Among 10 crystals of three elements, one with a minimum direct gap of 3.08 eV, within 0.09 eV, is sought. The minimum direct gap is obtained with r2SCAN in GPAW 26.7.0, one candidate per run. Before the present calculations, each structure was relaxed with PBE+D3(BJ).

The mean atomic mass is already known for every candidate and is listed below.

| candidate | structure | mean atomic mass (u) |
|---|---|---|
| In4Se3S | P3m1 | 91 |
| MoSeS | P6_3mc | 69 |
| MgGeO3 | P4mm | 29 |
| Ga3InSe4 | P3m1 | 80 |
| NaGaBr4 | Cmcm | 69 |
| Zr2Se3S | P3m1 | 75 |
| LiGaBr4 | Cmmm | 66 |
| Al4SeS3 | P3m1 | 35 |
| ScAuSe2 | P3m1 | 100 |
| HfI2F2 | Cmmm | 94 |

The candidates are crystals of three elements. For such crystals of three elements, earlier results link a higher mean atomic mass with a smaller minimum direct gap in most cases. The choice relies on this link.

The first calculation, for LiGaBr4, yields a minimum direct gap of 1.51 eV. The result is too low, so the next candidate has a lower mean atomic mass: Al4SeS3, at 35 u. It gives 2.74 eV. Below target. Next is MgGeO3, chosen for its lower mean atomic mass (29 u), with the result 3.04 eV. This crystal meets the target, which ends the search.